**Biaxial strain in the (11-20) plane required for a specified mean nearest-neighbour distance in InSb (wurtzite)**

The task is to determine the biaxial strain in the (11-20) plane that brings the mean nearest-neighbour distance of InSb (wurtzite) to 2.860 Å within 0.001 Å. All runs use rSCAN in VASP. Calculations can be carried out for 0, +1.2, +2.4 and +3.6 % only, and at no other setting.

Starting at 0 %, the calculation gives 2.838 Å. The current value is too low. Since stretching a crystal usually moves its atoms apart, the next run uses +1.2 %. It gives 2.849 Å. From a straight line through the two latest results, the target falls at roughly +2.4 %. The closest available setting is +2.4 %. It yields 2.860 Å. This satisfies the tolerance, so no further runs are needed. Total: three runs.